# Target effective hole mass in crystals that contain gallium

Which of 13 crystals that contain gallium has an effective hole mass of 0.337 mₑ, within 0.050 mₑ? The effective hole mass is calculated with r2SCAN in VASP, one candidate at a time.

Earlier calculations already provide the band gap for each candidate. These values are:

| candidate | band gap (eV) |
|---|---|
| Al4Ga2AsP5 (Cm) | 1.783 |
| Ga3InN4 (R3m) | 0.910 |
| Al4GaSb2As3 (R3m) | 0.428 |
| Al4GaSb2As3 (I-4m2) | 1.048 |
| Al2Ga2SiO8 (Cm) | 4.135 |
| Al2GaInSb4 (P1) | 0.717 |
| Ga6AsP5 (Cm) | 1.759 |
| AlGaO3 (I4/mcm) | 1.058 |
| Sc2GaN3 (I4/mmm) | 0.848 |
| Al2GaIn3As6 (Pm) | 0.721 |
| GaIn4AsP4 (R3m) | 0.487 |
| GaBP2 (P-4m2) | 0.689 |
| AlGaAg2Te4 (Pc) | 1.015 |

Within crystals that contain gallium, earlier results link a larger band gap to a larger effective hole mass in most cases. Candidates are chosen with this in mind. First, Ga6AsP5 is calculated. Its effective hole mass is 0.211 mₑ. Below target, so the search moves to Al4Ga2AsP5, with a larger band gap (1.783 eV), and obtains 0.333 mₑ. The search therefore ends: this is the crystal sought.